### Minimum direct gap of GaN (wurtzite) as a function of pressure

This search looks for the pressure that gives GaN (wurtzite) a minimum direct gap of 2.27 eV, with a tolerance of 0.02 eV. All runs use PBEsol in VASP 6.6.1. The available settings are limited to 0, 4, 8 and 12 GPa.

The search starts at 8 GPa, which gives 2.16 eV. The first value falls short of the target. A run at 0 GPa is needed to show the direction and yields 1.90 eV.

A linear estimate from the last two results puts the target near 11.4 GPa. The closest setting is 12 GPa, which gives 2.27 eV. This meets the target of 2.27 eV within the tolerance, and the search stops after three runs.